There are 12 films that contain oxygen to choose from. We want one with an electron affinity of 4.8 eV, give or take 0.1 eV. Each candidate is calculated in turn with PW91 in GPAW. The crystal structures were relaxed beforehand with a different method, PBEsol.

The band gap of every candidate is already known from earlier calculations. Here they are.

| candidate | crystal structure | film | band gap (eV) |
|---|---|---|---|
| Be3Te2O(110) | – | 12 Å, O at the surface | 0.684 |
| SnSiO4(010) | Cmmm | 16.1 Å | 1.363 |
| AlGaO3(11-20) | R3c | 9.8 Å | 2.317 |
| In2O3(0001) | R-3c | 9.7 Å | 1.474 |
| SiO2(001) | P4_32_12 | 9.1 Å | 3.449 |
| Ti2SO3(001) | – | 9 Å, S at the surface | 1.997 |
| MnO2(001) | rutile | 5.7 Å | 0.167 |
| LiNbO3(0001) | R-3 | 18.9 Å | 3.822 |
| Te3Se2O10(001) | – | 9 Å, Se at the surface | 2.379 |
| MgO(10-10) | wurtzite | 14.3 Å | 2.955 |
| Ga2O3(100) | C2/m | 17.9 Å | 2.281 |
| BiVO4(110) | I4_1/amd | 7.7 Å | 2.114 |

Earlier results give a useful hint, at least for films that contain oxygen. The band gaps and electron affinities mostly move in opposite directions. So a candidate with a larger band gap likely has a smaller electron affinity. For Ti2SO3(001), the first candidate, the electron affinity is 5.2 eV. To bring the value down, we need a larger band gap. Te3Se2O10(001) has 2.379 eV and gives 3.8 eV. A straight line through the last two results puts the target at a band gap of about 2.106 eV. Of the crystals left, BiVO4(110) comes closest, at 2.114 eV. It gives 5.3 eV. Draw a straight line through the last two points. It reaches the target at a band gap of roughly 2.202 eV. Ga2O3(100), at 2.281 eV, is the closest match left. It gives 4.8 eV. That matches the target of 4.8 eV. The search ends here, after four runs.